# Search over biaxial strain in the (11-20) plane for a target mean nearest-neighbour distance in FeNiPt (P3m1)

For FeNiPt (P3m1), the goal is a mean nearest-neighbour distance of 2.5669 Å within 0.0020 Å, and the biaxial strain in the (11-20) plane that gives it is sought through MACE-MPA-0 calculations in MACE 0.3.16. Runs are possible at -0.8, 0, +0.8 and +1.6 % only, so the answer has to be one of these settings.

A first run is made at 0 % and gives 2.5519 Å. So far the result is too low, and because stretching a crystal usually moves its atoms apart, the search moves to +0.8 %. There the calculation gives 2.5617 Å. The last two runs, joined by a straight line, point to about +1.22 %. The run is made at +1.6 %, the nearest available setting, with a result of 2.5659 Å. That result lies close enough to 2.5669 Å, so no further run is needed.